## Matching a required electron affinity among films that contain aluminium

Which of 11 films that contain aluminium has an electron affinity of 4.133 eV, within 0.080 eV? The electron affinity is calculated with PBEsol in Quantum ESPRESSO 7.5, one candidate at a time. Each candidate's band gap, as found in earlier calculations, appears in the table below.

\begin{tabular}{lrrr}
\hline
candidate & crystal structure & film & band gap (eV) \\
\hline
Al2Si2O7(001) & – & 9 Å, Al at the surface & 4.761 \\
AlGaCu2O4(10-10) & P-3m1 & 10.1 Å & 0.961 \\
AlGa3SbAs3(010) & Cm & 8.2 Å & 0.837 \\
Li3Al2GaO6(100) & C2/m & 4.3 Å & 2.323 \\
Al3Ga2As3P2(100) & Imm2 & 4.0 Å & 1.737 \\
Sc3Al2N5(110) & I4/mmm & 6.5 Å & 0.966 \\
AlGaAsN(11-20) & R3m & 5.4 Å & 0.302 \\
AlIn3P4(11-20) & P3m1 & 8.1 Å & 1.721 \\
AlGa2In2P5(010) & Cm & 4.0 Å & 1.851 \\
Al3Ga2Sb4P(11-20) & R3m & 8.5 Å & 0.672 \\
ScAlGa2O6(100) & – & 12 Å, Sc at the surface & 3.466 \\
\hline
\end{tabular}

Earlier results for films that contain aluminium show that those with a larger band gap mostly have a smaller electron affinity. This guides the choice among the candidates.

First comes Al2Si2O7(001). Its electron affinity is 2.214 eV.

To raise the result, a crystal with a smaller band gap is taken: AlIn3P4(11-20) (1.721 eV). Its result is 3.788 eV.

Drawing a straight line through the last two results gives a band gap of about 1.055 eV. Sc3Al2N5(110), with 0.966 eV, lies nearest and yields 2.706 eV.

For Sc3Al2N5(110), the result moved the wrong way. The band gap is therefore not the only guide. Since the value lies below the target, AlGaAsN(11-20) is chosen next for its smaller band gap of 0.302 eV. It yields 4.728 eV.

The last two results, joined by a straight line, call for a band gap near 0.497 eV. Among those left, Al3Ga2Sb4P(11-20) (0.672 eV) is closest. It gives 4.190 eV.

This crystal meets the target of 4.133 eV within the tolerance and is the one that was looked for.